At which pressure does the Fermi velocity of TaC (rock salt) come to 9.543 ×10⁵ m/s within 0.010 ×10⁵ m/s? This was determined from a series of PBE calculations performed with GPAW. Runs are available at 0, 2.5, 5, 7.5 and 10 GPa and at no other settings.

The initial setting of 0 GPa results in 9.436 ×10⁵ m/s. Since the first run was made at an extreme setting and the value obtained was too low, the remaining settings all lie on one side. Of these, 5 GPa is the next, and it gives 9.546 ×10⁵ m/s. As this falls within the tolerance, the search stops, having taken two runs in total.